## Which share of In replaced by Al gives GaIn3AsP3 (Cm) the band gap we want?

For GaIn3AsP3 (Cm), which share of In replaced by Al gives a band gap of 1.84 eV, within 0.05 eV? I find out by running PBE0@PBE calculations in GPAW 26.7.0. For the structures themselves I relied on a prior relaxation with r2SCAN. Runs are available at 0, 33.3, 50, 83.3 and 100 % and at no other setting.

I start at 83.3 % and get 2.89 eV. I am above the target and do not yet know in which direction to go. At 50 % I get 2.53 eV.

I moved in the right direction but fell short, so the next run is at 33.3 %, further on. It gives 2.34 eV. Still not far enough, although the direction is right. The run at 0 % gives 1.83 eV. The result lies within the tolerance, so I am done after four runs.

The table below lists all the runs I have just described, in the order in which I made them.

```
share replaced (%)	band gap (eV)
83.3	2.89
50	2.53
33.3	2.34
0	1.83
```